In this protocol the strain along [0001] under uniaxial stress is varied until the density of Lu (hcp), calculated with PBE in CP2K 2026.2, matches 10.178 g/cm³ within 0.007 g/cm³. Runs are available at -2.25, -1.5, -0.75 and 0 % and at no other setting.

A first calculation at 0 % gives a value of 10.030 g/cm³. As the current result is too low and stretching a crystal usually lowers its density, the search continues on the side this indicates, with -0.75 %. That run gives 10.079 g/cm³. A linear estimate based on the two latest runs puts the target near -2.27 %. Running at -2.25 %, the nearest available setting, we obtain 10.177 g/cm³. The result therefore agrees with the target of 10.178 g/cm³ within the tolerance, and no further runs are needed.